The search covers 9 crystals that contain gallium, of which one with a band gap of 0.983 eV, to within 0.040 eV, is required. Each candidate is calculated individually with PBEsol in FLEUR. The structures used here are those obtained from a previous relaxation with r2SCAN.

Each candidate is listed below with its mean atomic mass, which does not need to be calculated.

| candidate | mean atomic mass (u) |
|---|---|
| Ga3In2Sb5 (R3m) | 104.8 |
| V2GaBiO8 (P-1) | 42.4 |
| Ga3SbS4 (I4/mmm) | 57.4 |
| SrGaSn (P6_3/mmc) | 92.0 |
| ScAl2GaN4 (P4/mmm) | 28.1 |
| YGaN2 (P-4m2) | 46.7 |
| YGaAs2 (P-4m2) | 77.1 |
| YGaP2 (P-4m2) | 55.1 |
| Zr3Ga (Cu3Au type) | 85.8 |

Among crystals that contain gallium, a higher mean atomic mass has in earlier results mostly gone together with a smaller band gap. The search draws on this tendency.

1. The first candidate is V2GaBiO8, for which the band gap comes out as 1.901 eV.
2. Being too high, this value points to a crystal with a higher mean atomic mass. YGaAs2, with 77.1 u, is calculated next and gives 0.000 eV.
3. A straight line through the last two results places the target at a mean atomic mass of about 59.2 u. Of the remaining candidates, Ga3SbS4 comes closest, with 57.4 u, and gives 0.000 eV.
4. The result lies below the target. A candidate with a lower mean atomic mass is therefore selected, namely YGaN2, at 46.7 u, and its calculation yields 0.344 eV.

On the basis of the results obtained so far and the criterion that guided the search, the desired crystal would be expected to have a mean atomic mass between 42.4 u and 46.7 u. None of the remaining candidates falls within this interval, and the search therefore ends without a match. The closest result was that of YGaN2, at 0.344 eV.